This search looks for the strain along the line at right angles to a shortest lattice vector under uniaxial stress at which the band gap of GeBiSbTe4 (single layer) equals 0.236 eV within 0.006 eV. Each run is a PBEsol calculation in VASP 6.6.1. I took the structures from an earlier relaxation with PBE. The workflow only runs at a fixed set of settings, so I can choose among -2, -1, 0, +1 and +2 % and no other values.

At 0 %, the first calculation yields 0.280 eV. Since the result is too high and one point does not show the direction, I add a run at +1 %. It yields 0.236 eV. With that, the target is met and no further runs are needed.